This search looks for the biaxial strain in the (010) plane that brings the strain normal to the plane of Sc2AlIn3N6 (P1) to -0.76 %, within 0.10 %, using PBE in VASP. Runs are possible only at -1.5, -0.75, +0.75 and +1.5 %.

First run at +1.5 % gives -1.39 %. A crystal that is stretched in a plane usually gets thinner across it. With the current value too low, that points to +0.75 %, which gives -0.71 %. This is within the tolerance, so the search ends.